GaBP2 (P3m1): biaxial strain in the (0001) plane required for a target minimum direct gap

The question is at which biaxial strain in the (0001) plane the minimum direct gap of GaBP2 (P3m1) reaches 0.64 eV, within 0.01 eV. Calculations with PBE in CP2K answer it. Runs could be performed at 0, +1, +2 and +3 % and at no other settings.

At 0 %, the first run yields 0.93 eV. The value from the first run, made at an extreme setting, exceeds the target. With the search thus confined to one side, +2 % follows and gives 0.73 eV.

Drawn through the last two runs, a straight line meets the target at about +2.9 %. The next run is at +3 %, the nearest setting, and gives 0.64 eV. The search thus ends after three runs, the target of 0.64 eV being met within the tolerance.

All runs are collected in the table below, in chronological order.

```
strain (%)  minimum direct gap (eV)
0                              0.93
2                              0.73
3                              0.64
```